We want the biaxial strain in the (100) plane at which ZrTi3O8 (P2/m) has a volume per atom of 11.07 Å³, give or take 0.03 Å³. The runs below use PBE in VASP. The choice is limited to -3, -1.5, 0, +1.5 and +3 %, so any answer has to be one of those.

The run at -3 % is the starting point, and it yields 10.99 Å³. The value so far is too low. Since stretching a crystal usually gives it more volume, the next setting to try is 0 %, and that gives 11.27 Å³. Fitting a straight line to the last two runs suggests -2.1 %. The closest setting on offer is -1.5 %, and the result is 11.13 Å³. No setting hits the target. The neighbouring settings -3 % and -1.5 % give results on either side of 11.07 Å³, but neither is within the tolerance. The closer one is -1.5 %, with 11.13 Å³. A straight line between the two results reaches 11.07 Å³ at about -2.1 %.